### Searching crystals of space group Pm-3m for a chosen effective electron mass

Here we have 10 crystals of space group Pm-3m. We want one whose effective electron mass is 0.42 mₑ, give or take 0.01 mₑ. The runs use PBEsol in VASP, one candidate at a time.

We already have the band gap for all candidates from earlier calculations. They are listed below.

| candidate | band gap (eV) |
|---|---|
| Rb3BrO | 0.4 |
| Na8Se3O | 1.6 |
| Rb4BrCl3 | 4.6 |
| Rb3KCl4 | 4.9 |
| CsRb3H4 | 2.2 |
| Cs3AgCl4 | 1.7 |
| Mg3BiH3 | 1.0 |
| Ba3CdF8 | 4.6 |
| Ca4SeO3 | 2.6 |
| Mg3SbH3 | 1.3 |

Earlier results hold a useful hint for crystals of space group Pm-3m. Those with a larger band gap tend to have a larger effective electron mass. So the band gap guides the search.

The search begins with Mg3BiH3, which gives 0.20 mₑ. This lies below the target. So we move to a larger band gap. Rb4BrCl3 has 4.6 eV and gives 0.40 mₑ. Too low. We need a larger band gap, so we take Rb3KCl4 (4.9 eV). It gives 0.43 mₑ. This is the crystal we want. It took three runs to find it.